## Searching crystals that contain aluminium for a target mean nearest-neighbour distance

There are 14 crystals that contain aluminium to choose from. We want one with a mean nearest-neighbour distance of 2.4218 Å, give or take 0.0300 Å. We calculate one candidate at a time with r2SCAN in VASP.

We already know the mean atomic mass for all candidates. The table shows these values.

\begin{tabular}{lr}
\hline
candidate & mean atomic mass (u) \\
\hline
Al2GaB2As5 (Imm2) & 51.99 \\
Sc3Al3Ga2B4N12 (P3) & 23.61 \\
AlWMo2 (Imm2) & 100.68 \\
Sc3Al2InN6 (Amm2) & 32.31 \\
TaNb2Al7Cu2 (Cm) & 56.89 \\
Al5As2P3 (R3m) & 37.77 \\
Al4As3P (Pmm2) & 45.46 \\
AlBC (P-6m2) & 16.60 \\
Al4As3P (I-42m) & 45.46 \\
AlIn3O6 (R-3) & 46.74 \\
Al5InN6 (C2/m) & 27.81 \\
Al2Tl2SbAsP2 (Pm) & 90.17 \\
MgAl2N2F2 (F-43m) & 20.61 \\
YSc3Al2O9 (P3m1) & 28.12 \\
\hline
\end{tabular}

Earlier results for crystals that contain aluminium show a trend. Those with a higher mean atomic mass mostly have a larger mean nearest-neighbour distance. I used this to choose the next candidate.

1. The search begins with AlBC. Its mean nearest-neighbour distance is 1.9561 Å.
2. The value is too low, so the next crystal needs a higher mean atomic mass. We try TaNb2Al7Cu2 (56.89 u) and get 2.6504 Å.
3. This is too high. So we pick a crystal with a lower mean atomic mass: Al5As2P3, with 37.77 u. It gives 2.3893 Å.
4. This is too low. So we pick a crystal with a higher mean atomic mass: Al4As3P (Pmm2), with 45.46 u. It gives 2.4165 Å.

The value is close enough to 2.4218 Å. This crystal is the answer.